We look for the pressure that brings the lattice thermal conductivity at 300 K of Al2O3 (R-3c) to 37.37 W/(m K), within 0.40 W/(m K), using PBEsol calculations in GPAW 26.7.0. We can compute the crystal only at 0, 2, 4 and 6 GPa.

Starting at 0 GPa, we get 34.92 W/(m K).

No setting lies past the first one, and that first run gives a value that is too low. The search therefore turns to the remaining side and tries 4 GPa, which produces 40.07 W/(m K).

Fitting a straight line to the last two runs, we expect the target at about 1.9 GPa. The run at 2 GPa, the nearest setting, returns 37.48 W/(m K).

This result lies close enough to the target of 37.37 W/(m K), and the search ends after three runs.